**BaSrZr2O6 (P4/mmm): band gap against pressure**

Runs in VASP 6.6.1 with rSCAN are used to find the pressure at which the band gap of BaSrZr2O6 (P4/mmm) comes to 3.843 eV, to within 0.004 eV. The choice is restricted to 0, 1.5, 3, 4.5 and 6 GPa.

Starting at 0 GPa, the value comes out at 3.777 eV.
1.5 GPa comes next and gives 3.800 eV. The opening run, made at the end of the range, came out too low, which left only one direction to search.
A straight line through the last two runs reaches the target at about 4.3 GPa. The nearest available setting, 4.5 GPa, gives 3.841 eV.
That meets the target: at 4.5 GPa the value is 3.841 eV, against 3.843 eV, after three runs.

For reference, the runs above in the order they were made.

```json
[
  {"pressure (GPa)": 0, "band gap (eV)": 3.777},
  {"pressure (GPa)": 1.5, "band gap (eV)": 3.800},
  {"pressure (GPa)": 4.5, "band gap (eV)": 3.841}
]
```